## Screening crystals that contain gallium by mean nearest-neighbour distance

Among 10 crystals that contain gallium, we looked for one with a mean nearest-neighbour distance of 2.42 Å, allowing 0.03 Å, and evaluated the candidates one by one with PBEsol in VASP. The table gives the known mean atomic mass of every candidate.

| candidate | structure | mean atomic mass (u) |
|---|---|---|
| Sc2Al4GaInO12 | P1 | 29 |
| Ga3InP4 | Pmm2 | 56 |
| La2MnGa6 | Fm-3m | 83 |
| Al4Ga4SbN7 | Pm | 38 |
| GaAl3N4 | P6_3mc | 26 |
| Ga2In4Sb3P3 | P3m1 | 88 |
| GaRu2 | P6/mmm | 91 |
| Li4AlGaRh2 | P-4m2 | 41 |
| Ti4Ga2CN | P-3m1 | 45 |
| Ga6Cu2AsP3Te4 | Fmm2 | 76 |

For crystals that contain gallium, earlier results show a larger mean nearest-neighbour distance mostly where the mean atomic mass is higher, so this trend guides the search. Starting with GaRu2, we obtain 2.53 Å. Since the result is too high, we chose La2MnGa6, whose mean atomic mass is lower at 83 u, and obtained 2.65 Å. With La2MnGa6 the value moved the wrong way, so the mean atomic mass is not the only factor at work, and we carried on with the remaining candidates. Since the result is too high, we chose Ga6Cu2AsP3Te4, whose mean atomic mass is lower at 76 u, and obtained 2.44 Å. The result falls within the tolerance, so this is the crystal the search was looking for.